**LiH (rock salt): matching a target electron affinity by adjusting the thickness of a film with (110) faces**

We want to find the thickness of a film with (110) faces that brings the electron affinity of LiH (rock salt) to 1.364 eV, give or take 0.003 eV, using PBEsol in GPAW 26.7.0. Runs can be done at 4.2, 7, 9.8 and 12.6 Å, but not at any setting in between or beyond.

We start at 7 Å and get 1.371 eV.
Since the result is too high and the direction is not yet known, we make a second run at 12.6 Å. The result is 1.496 eV.
The direction was wrong. Going to the other side, at 4.2 Å, gives 1.363 eV.
This result is close enough, so no further runs are needed.